The question here is the biaxial strain in the (001) plane at which ScN (rock salt) attains a maximum zone-centre phonon frequency without LO shift of 366.64 cm⁻¹, within 5.00 cm⁻¹, and it is answered by calculations with PBEsol in Quantum ESPRESSO 7.5. Runs could be performed at -3, -2, -1 and 0 % and at no other settings.

The first run, at 0 %, gives 304.26 cm⁻¹.

With the first run placed at the extreme end of the range and its result too low, the search could only move in one direction. −2 % was therefore tried next, giving 368.16 cm⁻¹.

That result is within the tolerance, and no further runs were needed.